## Identification of a crystal with a given longitudinal speed of sound from among crystals that contain arsenic

From 13 crystals that contain arsenic, a crystal is to be identified whose longitudinal speed of sound is 4.792 km/s, within 0.090 km/s. The longitudinal speed of sound is obtained one candidate at a time from PBE calculations in CP2K.

The candidates are listed below together with their known mean atomic mass.

```
candidate	mean atomic mass (u)
YAs (rock salt)	81.91
Al4SbAs3 (Pmm2)	56.81
InAs (rock salt)	94.87
PdAs2 (Pa-3)	85.42
In3AsP2 (I-4m2)	80.22
Ga2AsP (P3m1)	61.34
Nb3V3As2 (R32)	72.67
SrAs2O6 (P-31m)	37.05
Ga4SbAs2P (I-42m)	72.68
Al2AsP (P3m1)	39.96
B2SbAs (P-4m2)	54.58
Al6SbAs3P2 (P31m)	47.53
GaIn2AsN2 (Imm2)	67.05
```

The choice is guided by earlier results for crystals that contain arsenic: where the mean atomic mass is higher, the longitudinal speed of sound mostly takes a smaller value. The first crystal calculated is B2SbAs, with a result of 6.584 km/s. The result lies above the target. The next choice is therefore InAs, whose mean atomic mass of 94.87 u is higher. Its result is 3.795 km/s. The last two results, joined by a straight line, point to a mean atomic mass of about 80.47 u. The nearest candidate left is In3AsP2 (80.22 u), which gives 4.383 km/s. A straight line through the last two results puts the target at a mean atomic mass of about 70.03 u. Of the crystals left, Nb3V3As2 comes nearest, with 72.67 u. It gives 6.160 km/s. Since the value is too high, a candidate with a higher mean atomic mass is chosen, namely Ga4SbAs2P (72.68 u). The calculation gives 4.741 km/s. As this agrees with the target value of 4.792 km/s within the tolerance, this crystal is the one sought.